At which pressure does the band gap of Mg3Zn2O5 (R-3m) reach 2.52 eV, within 0.01 eV? This is answered by calculations with LDA in CP2K 2026.2. We can perform runs at 0, 2, 4 and 8 GPa, but at no other settings.

At 0 GPa, the starting point, the calculation gives 2.39 eV. At the outer end of the range, the first run fell short of the target. This leaves one direction open, and the protocol continues with 2 GPa. The value obtained there is 2.46 eV. The last two runs, joined by a straight line, point to roughly 3.7 GPa. The closest setting that can be used is 4 GPa, and it yields 2.52 eV. This value satisfies the tolerance, so the protocol stops at this point.